Calculations with PBEsol, carried out in VASP, are used to find the pressure at which MoSi2 (I4/mmm) has a basal-plane Drude plasma energy of 2.284 eV, to within 0.008 eV. At settings other than 0, 3, 6, 9 and 12 GPa, no runs could be done.

A first run is made at 3 GPa. It gives 2.261 eV.

As the value is too low and its dependence on the setting is not yet known, a second calculation is performed at 6 GPa. It yields 2.300 eV.

Between the adjacent settings 3 GPa and 6 GPa the result passes the target of 2.284 eV without either value lying within the tolerance. The nearest result is that of 6 GPa, 2.300 eV. Interpolating linearly, the target would be reached at about 4.8 GPa.